Using LDA in GPAW 26.7.0, the Debye temperature was calculated for one candidate at a time, to find which of 11 crystals of space group Pm-3m reaches 811 K, within 20 K.

Below, each candidate is listed with its volume per atom as found in earlier calculations.

```
candidate	volume per atom (Å³)
SrB6	10.11
Ca3BiN	21.98
Sc3InC	17.63
Mg3PbSe4	22.16
Ca3SbN	21.46
LaB6	9.83
Ca3AsN	20.19
Ca3PN	19.71
HfNb3C4	11.04
Ta3InC	15.57
Mg3ZnO4	9.10
```

For crystals of space group Pm-3m, previous calculations suggest a simple rule: where the volume per atom is larger, the Debye temperature is mostly lower. The next candidate is picked accordingly.

A first calculation for Ca3SbN yields a Debye temperature of 447 K. The value falls short, which points to a crystal with a smaller volume per atom. Next is Ta3InC (15.57 Å³), giving 164 K. Here Ta3InC moved the result away from the target, against expectation from the rule of thumb. The volume per atom alone does not settle it, and we go on. Since the value is too low, the next candidate should have a smaller volume per atom. That is Mg3ZnO4, at 9.10 Å³, and it yields 804 K. That settles it. This crystal is the one looked for, after three runs in total.